## Which of the crystals that contain strontium has the bulk modulus we want

Here we have 9 crystals that contain strontium, and we want the one whose bulk modulus is 149.1 GPa, give or take 5.0 GPa. The bulk modulus of each candidate gets calculated with optB88-vdW in CP2K 2026.2, one after the other.

From earlier calculations we already know the volume per atom of each candidate:

| candidate | structure | volume per atom (Å³) |
|---|---|---|
| Rb3Sr | Cu3Au type | 78.461 |
| SrCa3 | Cu3Au type | 44.590 |
| Ba3SrBiSb | Imm2 | 44.117 |
| Ba3SrBiSb | Pmmm | 44.101 |
| SrTiO3 | cubic perovskite | 12.177 |
| Ba3SrSb2 | Immm | 43.005 |
| SrB6 | Pm-3m | 10.464 |
| SrCa2As2 | P-3m1 | 30.504 |
| SrSnO3 | cubic perovskite | 13.987 |

Earlier results for crystals that contain strontium show that those with a larger volume per atom mostly have a lower bulk modulus, so we use that to choose.

1. The first candidate is SrCa2As2, and it gives 39.3 GPa.
2. The result lies below the target. The next candidate therefore has a smaller volume per atom, namely SrB6 at 10.464 Å³, and gives 148.0 GPa.

That matches 149.1 GPa, so the search ends here after two runs.